Finding the share of Si replaced by Ga that gives NbWSi4 (C2/m) a chosen lattice parameter c

At which share of Si replaced by Ga does the lattice parameter c of NbWSi4 (C2/m) reach 6.5384 Å, within 0.0010 Å? Calculations with PBE in VASP answer this. Runs can only be done at 0, 4.17, 8.33 and 12.5 %.

The first setting is 8.33 %, and it gives 6.5272 Å. The value is too low. With only one run the direction is unknown, so the next run is at 12.5 %. It gives 6.5388 Å.

This is within the tolerance. The search is complete. An interpolation between the runs puts exactly 6.5384 Å at about 12.36 %.